A search over the biaxial strain in the (010) plane for a target minimum direct gap of Zr2Br5Cl3 (P1)

This search targets a minimum direct gap of 5.032 eV (within 0.009 eV) for Zr2Br5Cl3 (P1) by varying the biaxial strain in the (010) plane. All runs use PBE0@PBE in GPAW. All structures were relaxed with PBE+D3(BJ) prior to the calculations reported here. Only the settings -2.4, -1.2, 0, +1.2 and +2.4 % could be computed, so the answer has to be chosen from among them.

I start at +1.2 % and obtain 5.049 eV.

This is too high, and a single run does not show which direction to take, so I run a second calculation at +2.4 %. It gives 5.088 eV.

I reverse direction and go to 0 %, because the last step went the wrong way. It gives 5.002 eV.

Neither 0 % nor +1.2 % reaches 5.032 eV within the tolerance, although these neighbouring settings enclose it. I therefore report +1.2 %, whose result of 5.049 eV is the closest. From a linear interpolation between the two results, the target would be met at about +0.8 %.